### Cs2AgSbI6 (P4/mmm): choosing the pressure to obtain a given lattice parameter a

For Cs2AgSbI6 (P4/mmm), the aim is a lattice parameter a of 5.8509 Å, within 0.0200 Å, and the quantity to be varied is the pressure. The calculations were carried out at the PET-OMat-S level in UPET. Calculations are, however, available only at 0, 2, 4 and 6 GPa, so the answer must be drawn from these settings alone.

Starting at 0 GPa, one obtains 6.0510 Å. Because pressure usually shortens the lattice parameters, a value that is too high indicates which side of the range to explore. The next run, at 4 GPa, yields 5.7762 Å.

A straight line through the last two runs reaches the target at about 2.9 GPa. The nearest available setting is 2 GPa, which gives 5.8934 Å. No setting meets the requirement. The target of 5.8509 Å lies between the results for 2 GPa and 4 GPa, which are neighbouring settings, but neither result is within the tolerance. The closer of the two is 2 GPa, with 5.8934 Å. Linear interpolation between them reaches the target at about 2.7 GPa.